Finding the shear strain between [1-100] and [11-20] that gives TiS2 (CdI2 type) the wanted mean nearest-neighbour distance

We seek the shear strain between [1-100] and [11-20] at which TiS2 (CdI2 type) attains a mean nearest-neighbour distance of 2.396 Å to within 0.001 Å, determining it through r2SCAN+D3(BJ) calculations in VASP. It should be kept in mind that the available settings are limited to 0, +1.5, +3 and +4.5 %.

The opening run is made at +3 % and returns 2.402 Å.

The result exceeds the target, but one run alone does not reveal which way to move, so a further calculation at +4.5 % follows and gives 2.396 Å.

This value is within the tolerance of the target, so no further runs were needed, and the search was complete after two runs.